There are 10 crystals that contain lithium to choose from. The aim is a band gap of 3.26 eV, within 0.10 eV. Candidates are calculated one after the other with PBEsol in CP2K. Before these calculations, the structures were relaxed with another method. That method was r2SCAN. For every candidate, the mean atomic mass is known beforehand. The following table gives it.

```
candidate          mean atomic mass (u)
NaLiMg2F6 (Amm2)                     19
Ba2Li2CS (P-6m2)                     55
Li2CuO2 (Immm)                       22
Na3LiNb4O12 (C2)                     32
Li2SnPbO4 (P-6m2)                    50
Sr4Ca2Li3Pt3 (P1)                    86
CaLiGa (P-6m2)                       39
LiZn3 (P6_3/mmc)                     51
LiAsO3 (R-3)                         26
Li7VO6 (R3)                          14
```

Earlier results for crystals that contain lithium show a pattern. Those with a higher mean atomic mass mostly have a smaller band gap. This guides our choice among them.

The first crystal tried is Li2SnPbO4. The result is 0.00 eV. The result is too low. The search moves to a lower mean atomic mass. The next candidate is NaLiMg2F6, at 19 u. It yields 6.96 eV. By a straight line through the last two results, the target lies near a mean atomic mass of 35 u. We take Na3LiNb4O12, whose mean atomic mass of 32 u is closest among those left. It gives 3.75 eV. A linear estimate from the last two results points to a mean atomic mass of about 34 u. The closest remaining candidate is CaLiGa, with 39 u. Its result is 0.00 eV. The guiding rule and the results so far point to a mean atomic mass between 32 u and 39 u. Among the untried candidates, none falls in this interval. The search therefore ends here. Of all the results, Na3LiNb4O12's value of 3.75 eV came closest.